Question: which of 11 crystals that contain oxygen has a longitudinal speed of sound of 5.125 km/s, within 0.200 km/s? The longitudinal speed of sound is calculated with HISS in the unnamed plane-wave code, one candidate at a time. Known volume per atom, taken from earlier calculations, per candidate:

\begin{tabular}{lrr}
\hline
candidate & structure & volume per atom (Å³) \\
\hline
LuScV2O8 & I-4m2 & 12.10 \\
Y3GaO & Pm-3m & 20.53 \\
Ca2SiGeO6 & Fm-3m & 9.57 \\
CaSiO3 & cubic perovskite & 8.97 \\
Y3AlO & Pm-3m & 20.93 \\
VSnO4 & Cmmm & 10.63 \\
Y3InO & Pm-3m & 21.64 \\
Zn2SiSnO6 & R3 & 9.60 \\
Cd2SeO & P-4m2 & 21.06 \\
SrCaGe2O6 & Pmma & 10.48 \\
SiGeSn2O8 & I-4m2 & 10.71 \\
\hline
\end{tabular}

For crystals that contain oxygen, earlier results indicate that the longitudinal speed of sound is mostly lower where the volume per atom is larger. The search uses this to decide which candidate to try.

Run 1 is Ca2SiGeO6. Its longitudinal speed of sound comes out as 9.717 km/s. The result is above the target. Y3InO has a larger volume per atom (21.64 Å³) and is tried next. It gives 5.058 km/s. This is the one that was looked for, with the target of 5.125 km/s met.